From 16 crystals of two elements, a crystal with an elastic constant C33 of 104.7 GPa, within 10.0 GPa, was sought. Each candidate was calculated individually with PET-OMat-S in UPET. Values of the volume per atom from earlier calculations are given for all candidates in the table that follows.

```
candidate  structure  volume per atom (Å³)
W5Te8          P-3m1                  24.4
Th2Zn         I4/mcm                  27.2
AuSi       NiAs type                  18.4
Nb3P           I-42m                  16.7
TaAs          I4_1md                  17.6
Ge3C           P-4m2                  17.4
ZrO2            I4/m                  14.9
Ga2In3        I4/mmm                  24.5
CoCu3         P4/mmm                  11.6
NiTe       NiAs type                  18.4
Li9Si4      P6_3/mmc                  14.9
Na2Pt       P6_3/mmc                  21.7
Si5Ge          I-4m2                  20.9
Be12Pt        I4/mmm                   8.4
MnRu3           R-3m                  14.0
Co3C            R-3c                   9.6
```

Among crystals of two elements, earlier results showed that the elastic constant C33 was mostly lower where the volume per atom was larger, and candidates were chosen accordingly. A first calculation for Nb3P yielded an elastic constant C33 of 311.7 GPa. The next candidate, Th2Zn, was chosen for its larger volume per atom of 27.2 Å³, because the previous value was too high. It gave 98.0 GPa. With this result, the crystal that was looked for had been found.